### Identifying, among crystals of space group R3m that contain arsenic, a crystal of given density

Which of 11 crystals of space group R3m that contain arsenic has a density of 5.12 g/cm³, within 0.04 g/cm³, is determined by calculating the density of one candidate at a time with MACE-MPA-0 in MACE.

Known values of the mean atomic mass are available for all candidates and are given in the following table.

```json
[
  {"candidate": "Al2B3As5", "mean atomic mass (u)": 46.1},
  {"candidate": "SbAs", "mean atomic mass (u)": 98.3},
  {"candidate": "AlGa3Sb3As", "mean atomic mass (u)": 84.5},
  {"candidate": "Al2In3BiAs4", "mean atomic mass (u)": 90.7},
  {"candidate": "Al8AsP7", "mean atomic mass (u)": 31.7},
  {"candidate": "In5AsP3N", "mean atomic mass (u)": 75.6},
  {"candidate": "Al2Ga3As5", "mean atomic mass (u)": 63.8},
  {"candidate": "Ga5Sb3As2", "mean atomic mass (u)": 86.4},
  {"candidate": "Ga3In4As5P2", "mean atomic mass (u)": 78.9},
  {"candidate": "Al3In2Sb4As", "mean atomic mass (u)": 87.3},
  {"candidate": "Al2In5As5P2", "mean atomic mass (u)": 76.0}
]
```

Earlier results for crystals of space group R3m that contain arsenic show that those with a higher mean atomic mass mostly have a higher density. This guides the choice of candidates.

Al2In3BiAs4 is calculated first. Its density is 5.26 g/cm³. This is above the target, so a crystal with a lower mean atomic mass is taken next: Ga5Sb3As2, with a mean atomic mass of 86.4 u. It gives 5.24 g/cm³. A linear estimate from the last two results puts the target near a mean atomic mass of 60.6 u. The nearest remaining candidate is Al2Ga3As5 (63.8 u), which yields 4.50 g/cm³. From the last two results, a linear estimate locates the target at a mean atomic mass of about 82.7 u. AlGa3Sb3As, at 84.5 u, is the closest candidate left and gives 4.96 g/cm³. With a target of 5.12 g/cm³, the search yields no match after four runs. The results and the guiding rule indicate a mean atomic mass between 84.5 u and 86.4 u for the wanted crystal, but the untried candidates all lie outside this interval. The result nearest to it was that of Ga5Sb3As2, 5.24 g/cm³.